Which biaxial strain in the (100) plane brings the minimum direct gap of MgTiGeO5 (Amm2) to 2.70 eV, within 0.03 eV, can be answered with PBEsol calculations in VASP 6.6.1, and that is what was done here. Runs are only possible at 0, +1.5, +3 and +4.5 %, so the answer has to come from one of those settings.

Starting at 0 %, the calculation yields 2.91 eV. The first run used the setting at the very end of the range, and its result was too high, so the search continued with the settings on the only side left, beginning with +3 %. It gave 2.53 eV. From a straight line through the last two runs, the target should be met at around +1.7 %. The closest setting is +1.5 %, and it gives 2.71 eV. This is close enough to the target of 2.70 eV, and the search ends after three runs.